Which of 11 crystals of three elements has a minimum direct gap of 3.8 eV, within 0.2 eV? Candidates are calculated one at a time with HSE06 in VASP 6.6.1.

Previous calculations give the mean nearest-neighbour distance of all candidates. They are shown in the following table.

| candidate | structure | mean nearest-neighbour distance (Å) |
|---|---|---|
| SrNiO2 | Cmcm | 2.039 |
| SrHfO3 | I4/mcm | 2.176 |
| AgBiSe2 | R3m | 2.698 |
| CdSiO3 | R-3 | 1.865 |
| ScGa3N4 | P-43m | 1.979 |
| Ga2In3P5 | I-4m2 | 2.466 |
| SnSiO4 | F-43m | 1.656 |
| Sc2SeC | R3m | 2.244 |
| AlGaSe2 | I4/mcm | 2.578 |
| LiAsSe2 | R3m | 2.704 |
| Al5InSb6 | P3m1 | 2.687 |

Earlier results are available for crystals of three elements. They show that the minimum direct gap mostly falls as the mean nearest-neighbour distance rises, so a larger mean nearest-neighbour distance points to a smaller minimum direct gap. This guides the selection.

The search starts with AlGaSe2, which gives 0.7 eV. This result is too low, so the next candidate should have a smaller mean nearest-neighbour distance. It is CdSiO3, with a mean nearest-neighbour distance of 1.865 Å, and gives 4.3 eV. The last two results, joined by a straight line, point to a mean nearest-neighbour distance of about 1.964 Å. ScGa3N4 is nearest among those left (1.979 Å) and gives 3.7 eV. The result agrees with the target of 3.8 eV within the tolerance. This crystal is the one looked for.